This record covers a search among 11 crystals that contain antimony for a minimum direct gap of 1.50 eV within 0.03 eV. The minimum direct gap of each candidate was calculated individually, using HSE03 in the unnamed plane-wave code. Structural relaxation had been done separately, with rVV10.

The table below gives the known mean atomic mass for every candidate.

```
candidate,mean atomic mass (u)
InGe2SbTe5 (P3m1),113
Sc3GeSbS7 (P3m1),46
SnSb2Te4 (R-3m),125
YGe2SbTe5 (P3m1),110
GeBi3SbS7 (P3m1),87
In3GeSbS7 (P3m1),64
ScGe2SbTe5 (P3m1),106
Ge2BiSbTe5 (P3m1),124
Ge2Sb2Te5 (P-3m1),114
Sb2TeSe2 (R-3m),106
GeBiSbTe4 (R-3m),131
```

The choice was guided by earlier results for crystals that contain antimony, among which a higher mean atomic mass mostly went with a smaller minimum direct gap. The search started with ScGe2SbTe5, which gave 0.60 eV. With the result too low, the search moved to a lower mean atomic mass: Sc3GeSbS7 (46 u), which gave 1.50 eV. This crystal matched the requirement, and the search ended after two runs.